Pressure required for a target volume per atom in ScInCdO4 (R3m)

A target volume per atom of 13.4 Å³, with a tolerance of 0.1 Å³, is set for ScInCdO4 (R3m). The required pressure is located by calculations with PET-MAD-S 1.6 in UPET. Runs are possible only at the following settings: 0, 3, 6 and 12 GPa.

A value of 13.7 Å³ results from the initial run at 0 GPa. Because pressure lowers the volume per atom, and the value so far is too high, the search was moved to 6 GPa. A value of 13.2 Å³ was found. By linear estimate, the target should be reached at about 3.6 GPa. The next run is therefore made at 3 GPa, which gives 13.4 Å³. The result is close enough to 13.4 Å³, so the search is ended. In total, three runs were made.